### Search over share of C replaced by Si for a target lattice parameter a of C (diamond)

The task is to find the share of C replaced by Si at which C (diamond) has a lattice parameter a of 4.3450 Å, within 0.0700 Å. The calculations use r2SCAN in VASP 6.6.1. Results can be obtained at 0, 37.5, 50, 87.5 and 100 % only.

The search starts at 100 %. The result is 5.4398 Å. At the extreme setting of the first run, the value is too high. This leaves settings on one side only. The search moves to 87.5 %. It gives 5.1692 Å. Joined by a straight line, the last two runs reach the target at about 49 %. So the next run is at 50 %, the nearest setting available. It gives 4.3552 Å. This lies within the tolerance. The search ends after three runs.